# Setting the mean nearest-neighbour distance of LaCO (C2/m) with the share of O replaced by S: a worked example

Our task concerns LaCO (C2/m). We look for the share of O replaced by S at which its mean nearest-neighbour distance is 2.1193 Å, within 0.0070 Å. The calculations use MACE-MPA-0+D3(BJ) and run in MACE. Only the following settings can be chosen for a run: 0, 25, 50 and 75 %.

First we try 25 %. We obtain 2.0236 Å. We are too low. A single run cannot show the right direction. The second run, at 0 %, gives 2.0177 Å. This step made things worse. We try the opposite side instead, at 75 %. There we obtain 2.1568 Å. Let us use a straight line through the last two results. It suggests about 55 %. The closest setting we can run is 50 %. The result there is 2.1171 Å. This result is within the tolerance. No more runs are needed.